## Determination of the biaxial strain in the (100) plane at which Ca4HfN4 (P-1) attains a prescribed effective hole mass

For Ca4HfN4 (P-1), the biaxial strain in the (100) plane is sought at which the effective hole mass amounts to 2.17 mₑ, with a tolerance of 0.02 mₑ. Calculations with r2SCAN in VASP 6.6.1 serve to find it. The settings open to calculation are restricted to -1, 0, +1 and +2 %.

The search is begun at 0 %, where 2.08 mₑ is obtained. This value is too low. Since a single run does not show in which direction to proceed, a second run is made at -1 %. It gives 1.99 mₑ. A linear estimate from the last two runs places the target at about +1.0 %. The run is therefore made at +1 %, the nearest available setting, and yields 2.18 mₑ. The deviation from the target of 2.17 mₑ is within the tolerance, so the search stops here, after three runs in all.